## SiC (P3m1): locating the biaxial strain in the (0001) plane that yields a chosen in-plane stress

The aim is to find the biaxial strain in the (0001) plane that brings the in-plane stress of SiC (P3m1) to -237.59 GPa, within a tolerance of 10.00 GPa. The calculations are carried out with Tersoff in LAMMPS. Only the settings -2.4, -1.2, +1.2 and +2.4 % were available for the calculations.

The initial run at +1.2 % returned 6.83 GPa. Given that more stretching needs more tensile stress, a value that is too high indicates on which side the next setting should lie. Accordingly, -2.4 % was chosen and gave -231.24 GPa. The target is thus met within the tolerance, and the search concludes.